**Finding the right biaxial strain in the (0001) plane for a chosen minimum direct gap in BN (P6_3/mmc)**

At which biaxial strain in the (0001) plane does the minimum direct gap of BN (P6_3/mmc) reach 4.95 eV, within 0.02 eV? Calculations with G0W0@PBE in VASP 6.6.1 can answer this. The structures themselves were not relaxed here. That was done before, with rev-vdW-DF2. Runs were possible at a fixed set of settings only. These were -1.5, 0, +1.5 and +3 %.

We start at 0 %. The result is 5.12 eV. That is too high. One run does not show which way to go, so we try -1.5 %. It gives 5.28 eV. A linear estimate puts the target at roughly +1.6 %. We try +1.5 %, the nearest setting, and get 4.96 eV. That meets the target of 4.95 eV, so the search is over.